## Tuning the lattice parameter c of B6AsP5 (Cm) by share of P replaced by Si

I want to find the share of P replaced by Si at which B6AsP5 (Cm) has a lattice parameter c of 9.2681 Å, within 0.0060 Å. For this, I run r2SCAN calculations in VASP. My calculations are restricted to the settings 0, 6.67, 10 and 20 %, so I cannot evaluate any value in between.

My first calculation is at 6.67 %, with a result of 9.1625 Å. With the value below the target and only one run done, I probe at 0 %. The result is 9.1504 Å.

I reverse the direction and run at 20 %. It yields 9.2656 Å. That meets the target of 9.2681 Å within the tolerance, and the search ends after three runs.